**Finding the biaxial strain in the (110) plane at which ZrHfSi2O8 (I-4m2) reaches a target band gap**

For ZrHfSi2O8 (I-4m2), the aim is to find the biaxial strain in the (110) plane at which the band gap comes to 4.690 eV, within 0.005 eV, using PBEsol calculations in Quantum ESPRESSO. Within this work, runs are possible at -4.5, -3, -1.5 and 0 % and at no other settings.

Starting at −3 %, the calculation gives 4.750 eV.

The value is too high. Which way to move is not yet known from one run, so −4.5 % is tried next and gives 4.692 eV.

Since this result is close enough to the target of 4.690 eV, the search ends.